At what pressure does the density of states near the Fermi level of CoMo2 (fluorite) come to 1.251 states/eV per atom, within 0.007 states/eV per atom? This is settled by calculations with CP2K 2026.2 using rev-vdW-DF2. Because runs can be performed only at 0, 4, 8 and 16 GPa, the discussion that follows is confined to these settings.

The first run, at 0 GPa, gives 1.323 states/eV per atom. A value that is too high at the very end of the range leaves only the settings on one side to be tried, and the search accordingly moved to 4 GPa, where the result was 1.284 states/eV per atom. Drawing a straight line through the last two points suggests roughly 7.4 GPa, so the run is made at the nearest setting, 8 GPa, which yields 1.248 states/eV per atom. The result is therefore close enough to the target, and the search concluded after three runs.